Screening tin-doped crystals that contain nitrogen for a target change in volume per atom

Here we search 14 tin-doped crystals that contain nitrogen for a change in volume per atom of 4.609 %, allowing 0.100 % either way. Every calculation is a SevenNet-l3i5 run in SevenNet, made for one candidate before moving on.

The following table lists the distance to the site's neighbours of the candidates, as found in earlier calculations.

| candidate | crystal structure | defect | mean distance to neighbours (Å) |
|---|---|---|---|
| TiNb3N4 | P-6m2 | Sn-doped, cell of 32 atoms | 2.30 |
| Hf2TiN3 | I4/mmm | Sn-doped, cell of 30 atoms | 2.37 |
| Hf2TiCN2 | P-3m1 | Sn-doped, cell of 24 atoms | 2.26 |
| Ga2B3N5 | Cm | Sn-doped, cell of 30 atoms | 2.03 |
| Al3Ga2InN6 | P3m1 | Sn-doped, cell of 36 atoms | 2.11 |
| Sc2AlInN4 | P2/m | Sn-doped, cell of 32 atoms | 2.27 |
| Al5GaN6 | Cm | Sn-doped, cell of 24 atoms | 2.16 |
| Y2Sc2InN5 | R3m | Sn-doped, cell of 40 atoms | 2.29 |
| Zr2Hf3N5 | R-3m | Sn-doped, cell of 30 atoms | 2.45 |
| Si3Ge3N8 | Pm | Sn-doped, cell of 28 atoms | 2.00 |
| Si3Ge9N16 | P1 | Sn-doped, cell of 28 atoms | 2.02 |
| AlGa5PN5 | R3 | Sn-doped, cell of 24 atoms | 2.23 |
| AlN | wurtzite | Sn-doped, cell of 48 atoms | 2.09 |
| SiN2 | Pa-3 | Sn-doped, cell of 48 atoms | 2.10 |

We are guided by earlier results for tin-doped crystals that contain nitrogen: within this group, a larger distance to the site's neighbours mostly goes with a smaller change in volume per atom. Take Sn-doped Y2Sc2InN5 first. Its calculated change in volume per atom is -0.006 %. The target has not been reached, and so the next choice is Sn-doped Si3Ge3N8, with a smaller distance to the site's neighbours (2.00 Å). This gives 4.566 %. That matches the target of 4.609 %, so this crystal is the one sought.